Search for a chosen formation energy among crystals of space group Pc

A formation energy of -1.29 eV/atom, within 0.08 eV/atom, is sought among 9 crystals of space group Pc. Candidates are calculated one after another with r2SCAN in GPAW. The mean nearest-neighbour distance of every candidate is known from earlier calculations. It is listed in the following table.

```
candidate,mean nearest-neighbour distance (Å)
TaNbN2,2.2109
TaNbP2,2.5334
Na2ZnSiO4,1.8415
Li2ZnSnS4,2.3664
Zn2SiGeSb4,2.6006
TaNbW2Si6Ge2,2.6411
Na2MgSiO4,1.8416
HfTa2NbV2C4,2.1402
Li2MgSnS4,2.4129
```

Earlier results for crystals of space group Pc show that those with a larger mean nearest-neighbour distance mostly have a higher formation energy. This trend guided the choice of candidates.

1. First, TaNbP2 is tried. It gives a formation energy of -1.07 eV/atom.
2. The value is too high. The search moves to a smaller mean nearest-neighbour distance. Li2MgSnS4, with 2.4129 Å, gives -1.24 eV/atom.

This is the crystal that was looked for. No further crystals were checked.